The volume per atom of GaIn3As2P2 (Cm) should come to 25.28 Å³, within 0.05 Å³. Runs with WC in SIESTA search for the biaxial strain in the (010) plane that gives it. The only available settings are -1.6, -0.8, 0, +0.8 and +1.6 %.

The first run, at 0 %, gives 25.81 Å³. Because stretching a crystal usually gives it more volume, a value that is too high points to -1.6 % as the next setting. It gives 25.29 Å³. That is close enough to the target of 25.28 Å³, and the search stops after two runs.